### Mg2ZnCdO4 (R-3m): finding the pressure that gives the wanted mean nearest-neighbour distance

I want to know at which pressure the mean nearest-neighbour distance of Mg2ZnCdO4 (R-3m) reaches 2.1273 Å, within 0.0030 Å. I answer this with PBEsol calculations in VASP. The available runs cover 0, 5, 10 and 15 GPa and nothing in between.

Starting at 0 GPa, I obtain 2.1493 Å. With the value too high, I used what is known from physics: pressure usually brings the atoms closer together. That pointed me to 5 GPa, and the run gave 2.1277 Å. This result meets the target within the tolerance, and two runs were enough.